This entry follows a search through 13 crystals that contain zinc for a minimum direct gap of 0.787 eV, within 0.100 eV. Each candidate is calculated in turn with LDA, using SIESTA. The crystal structures were relaxed with PBE before these calculations. The candidates and their known values of mean atomic mass are listed below.

| candidate | structure | mean atomic mass (u) |
|---|---|---|
| ZnBeO2 | I-42d | 26.6 |
| Zn5GeO6 | P3m1 | 41.3 |
| MgHf2ZnO6 | Pmc2_1 | 54.3 |
| MgZnSi2O6 | Pmc2_1 | 24.2 |
| Zn4CdSe5 | I-4m2 | 76.9 |
| ZnPbSeS | Pmm2 | 95.9 |
| NaZnHCl2 | Pmmm | 32.1 |
| ZnSnO3 | R-3 | 46.4 |
| MgZnGe2O6 | Pmc2_1 | 33.1 |
| Ca3ZnO4 | Pm-3m | 31.2 |
| ZnAl2Se4 | I-42m | 62.2 |
| Zn3HgS4 | P3m1 | 65.6 |
| MgZnO2 | R-3m | 30.4 |

Since earlier results for crystals that contain zinc show a higher mean atomic mass mostly going with a smaller minimum direct gap, the search follows that pattern when choosing candidates.

We start with MgZnGe2O6, which gives 2.147 eV. That is too high, so next comes a crystal with a higher mean atomic mass: MgHf2ZnO6, at 54.3 u. It gives 3.523 eV. MgHf2ZnO6 didn't behave as the rule of thumb suggests, and the result drifted from the target. Other factors besides the mean atomic mass matter here, and we keep going. Since that is too high, we pick ZnPbSeS, whose mean atomic mass is higher at 95.9 u. Its result is 0.475 eV. Since that is too low, we pick Zn4CdSe5, whose mean atomic mass is lower at 76.9 u. Its result is 0.834 eV. That matches the target of 0.787 eV, so the search ends here.